The ionisation energy of 9 films that contain indium is calculated one by one with PBE in CP2K until one comes within 0.06 eV of 4.98 eV. Earlier calculations provide the band gap for every candidate, as listed in the table.

\begin{tabular}{lrrr}
\hline
candidate & crystal structure & film & band gap (eV) \\
\hline
GaIn5P6(10-10) & P31m & 18.7 Å & 0.973 \\
InGaZnO4(11-20) & R3m & 5.0 Å & 1.103 \\
InCuTe2(010) & C2/m & 4.1 Å & 1.485 \\
Al2GaInN4(100) & I-4 & 6.9 Å & 0.196 \\
Sc3InN4(010) & P2\_1/m & 8.1 Å & 0.753 \\
LiInSe2(010) & Pna2\_1 & 4.3 Å & 2.193 \\
ScInCu2O4(11-20) & P-3m1 & 5.0 Å & 0.330 \\
Al2InP3(010) & Imm2 & 12.0 Å & 1.139 \\
GaInBiAs(11-20) & R3m & 4.5 Å & 1.058 \\
\hline
\end{tabular}

The search is guided by earlier results for films that contain indium, in which those with a larger band gap mostly also have a higher ionisation energy. Starting with Al2InP3(010), the calculation gives 5.69 eV. This is above the target, and Sc3InN4(010) is chosen next for its smaller band gap of 0.753 eV. It yields 3.78 eV. The last two results, joined by a straight line, point to a band gap of about 0.996 eV. Running GaIn5P6(10-10) (0.973 eV), the nearest remaining, gives 5.24 eV. For reference, the band gap sought lies in the interval from 0.753 eV to 0.973 eV, as follows from the results so far and the rule used to choose candidates. The untried candidates all lie outside this interval. The search therefore closes without a match, and the closest computed value is 5.24 eV, for GaIn5P6(10-10).